Calculations with PET-OMat-S (UPET) are used to find the biaxial strain in the (0001) plane that brings the mean nearest-neighbour distance of Zn5Te4S (R3m) to 2.5996 Å, within 0.0020 Å. Calculations are available only at the following settings: -1.2, 0, +1.2 and +2.4 %.

The first run, at 0 %, gives 2.5788 Å.

The current value is too low. Since stretching a crystal usually moves its atoms apart, the next run uses +2.4 % and gives 2.5992 Å. With this result inside the tolerance, the search concludes after two runs.